# A search over crystals that contain silicon for a chosen value of minimum direct gap

The question is which of 10 crystals that contain silicon reaches a minimum direct gap of 3.7 eV, within 0.1 eV. We answer it by calculating one candidate after the other with PBE+rVV10L in VASP. We start from values of formation energy that were already calculated for every candidate:

```
candidate	formation energy (eV/atom)
Si5Ge (P3m1)	0.015
SiCO4 (F-43m)	-1.688
SiC (P3m1)	-0.276
HfSi5N8 (I-4)	-1.064
SiC (wurtzite)	-0.273
Si5GeN8 (I-4)	-0.917
TiSiO4 (F-43m)	-2.916
VCoSi (half-Heusler)	-0.555
Si3GeO8 (C2/m)	-2.455
Si3Ge4Sn (P-43m)	0.069
```

We let earlier results for crystals that contain silicon guide the choice. In those, a higher formation energy mostly came with a smaller minimum direct gap. The search opens with Si5Ge. Its minimum direct gap is 1.3 eV. The value lies below the target. Moving to a lower formation energy, we calculate SiCO4, whose formation energy is -1.688 eV/atom, and get 5.6 eV. A straight line through the last two results puts the target at a formation energy of about -0.936 eV/atom. Among the crystals left, Si5GeN8 comes nearest, with -0.917 eV/atom, and it gives 3.7 eV. The search is finished, since this crystal comes close enough to 3.7 eV. It took three runs.